### Tuning the density of Sr2ZrHfO6 (Amm2) by pressure

Runs with PBE in VASP determine at which pressure the density of Sr2ZrHfO6 (Amm2) comes to 6.43 g/cm³, within 0.01 g/cm³. Calculations can be run at 0, 2, 4 and 6 GPa only.

At 6 GPa the result is 6.47 g/cm³. So far the result is too high, and because pressure raises the density, the search moves to 2 GPa: 6.32 g/cm³.

By a straight line through the last two runs, the target lies near 4.9 GPa. At 4 GPa, the nearest available setting, the result is 6.40 g/cm³. Between the neighbouring settings 4 GPa and 6 GPa the result passes 6.43 g/cm³ without either coming within the tolerance. The nearest result is 6.40 g/cm³, for 4 GPa. A straight line between the two gives the target at about 4.9 GPa.